Which of 12 crystals of three elements has a bulk modulus of 112.8 GPa, within 3.0 GPa? The bulk modulus is calculated with PBE+D4 in VASP, one candidate at a time. Before starting, look at the mean nearest-neighbour distance of the candidates, which earlier calculations provide:

| candidate | structure | mean nearest-neighbour distance (Å) |
|---|---|---|
| Al2SeS | P-6m2 | 2.3814 |
| RbLi2Sb | Heusler | 3.1848 |
| AlIn3P4 | P-43m | 2.4414 |
| GaInP2 | P-4m2 | 2.4181 |
| Al5AuS8 | F-43m | 2.3353 |
| Li2MgO2 | P-3m1 | 1.9635 |
| GaInSe3 | R3m | 2.5136 |
| Al3InP4 | P-43m | 2.3882 |
| AlInP2 | P-4m2 | 2.4154 |
| Ba4TeSe3 | Pm-3m | 3.3504 |
| GaAlSb2 | P-4m2 | 2.6555 |
| InAlSb2 | P-4m2 | 2.7138 |

The choice is guided by earlier results for crystals of three elements, where a lower bulk modulus is mostly found together with a larger mean nearest-neighbour distance.

Starting with Al2SeS, the result is 33.4 GPa. With the value below the target, Li2MgO2 is chosen for its smaller mean nearest-neighbour distance of 1.9635 Å. It yields 110.7 GPa. Here the search ends, since this is the crystal we wanted.